## A target formation energy among crystals of space group C2/m that contain boron

This brief searches 10 crystals of space group C2/m that contain boron for a formation energy of −0.5727 eV/atom within 0.0600 eV/atom. Candidates are calculated one by one with PBEsol in GPAW. Listed below is the mean atomic mass of each candidate, known beforehand.

| candidate | mean atomic mass (u) |
|---|---|
| FeNiMo4B4 | 54.2 |
| MnCuB8 | 20.5 |
| AlBP2 | 24.9 |
| Sr2MgB2O6 | 28.8 |
| FeCuB8 | 20.6 |
| Sr2MgB2S6 | 37.6 |
| Sr2MgB2Se6 | 63.2 |
| Ta8Nb2B5 | 112.5 |
| Cr2WB3 | 53.4 |
| CrMoB8 | 23.4 |

Among crystals of space group C2/m that contain boron, a higher mean atomic mass has mostly gone with a lower formation energy in earlier results. The choice follows this.

First comes Sr2MgB2Se6. Its formation energy is −0.9274 eV/atom.

Below target. Next is Cr2WB3, whose mean atomic mass is lower, at 53.4 u. It returns −0.4935 eV/atom.

The straight line through the two latest results meets the target at a mean atomic mass near 55.2 u. The next candidate, FeNiMo4B4 (54.2 u), returns −0.5369 eV/atom.

The result is close enough to the target, and the search among crystals stops here.